Locating a desired minimum direct gap among crystals of four elements

Which of 13 crystals of four elements has a minimum direct gap of 1.23 eV, within 0.10 eV? Candidates were calculated one after another with PBEsol in VASP.

Each candidate's mean atomic mass, known in advance, appears in the table below.

```
candidate	structure	mean atomic mass (u)
Rb2YTe2F	Cmmm	89.0
Zn4HgSeS4	R3m	66.9
ScAlInN3	I4mm	38.1
Li2TiSiO5	P4/nmm	18.9
CaTiSiO5	C2/c	24.5
Sc2AlGaS6	R3	37.9
ScIn3B2N6	Cm	41.3
MgZn3Se2S2	Amm2	55.3
AlGa3SbAs3	Pmm2	72.8
Mg2SiGeO6	R3	24.5
KTeCN	Pbcm	48.2
LiGaAs2O7	C2	30.8
CdPb3Te3Se	Amm2	149.5
```

In earlier results for crystals of four elements, those with a higher mean atomic mass were mostly found to have a smaller minimum direct gap, and the candidates were selected accordingly. The first candidate, KTeCN, gives a minimum direct gap of 2.70 eV. Next, Rb2YTe2F was chosen for its higher mean atomic mass of 89.0 u, since the previous value was too high. It yields 1.26 eV. Since its value matches the target of 1.23 eV within the tolerance, this crystal is the one that was looked for.